**Crystals that contain tantalum: selection by formation energy**

Using r2SCAN in the unnamed plane-wave code, the formation energy is calculated for candidates from a set of 9 crystals that contain tantalum, one after another, until one reaches 0.52 eV/atom within 0.07 eV/atom.

The table below lists the volume per atom of each candidate, taken from earlier calculations.

```
candidate          volume per atom (Å³)
TaAl (CsCl type)                  16.49
TaVN2 (Imm2)                       9.73
Ta2Al3 (P4/m)                     16.20
Ta3NbN2 (P3m1)                    13.43
ZrTi2TaSi8 (Amm2)                 14.93
TaSiAs (P4/nmm)                   16.09
TaGeSnC (Pmm2)                    19.52
Ta2ZnCdO7 (Imma)                  12.36
TaWGe (P3m1)                      17.29
```

Earlier results for crystals that contain tantalum show that those with a larger volume per atom mostly have a higher formation energy. This guides the choice of candidates. The first calculation is made for TaWGe and yields 0.33 eV/atom. This is too low, so the next candidate should have a larger volume per atom: TaGeSnC, with 19.52 Å³. It gives 0.54 eV/atom. The search is complete: TaGeSnC gives 0.54 eV/atom, close enough to 0.52 eV/atom, after two runs.